The question here is at which share of Bi replaced by Sb the volume per atom of YBi (rock salt) reaches 29.8 Å³, within 0.1 Å³. We answer it with PBE calculations in the unnamed plane-wave code. Runs can only be done at the following settings: 0, 25, 50, 75 and 100 %.

Starting at 0 %, we get 31.7 Å³.

The first run already used the setting at one end of the range, and the result came out too high. That leaves only the settings on one side, so the next run uses 50 %, which gives 30.8 Å³.

Going further in the same direction, the run at 100 % gives 29.8 Å³.

The target of 29.8 Å³ is met within the tolerance, and the search ends here.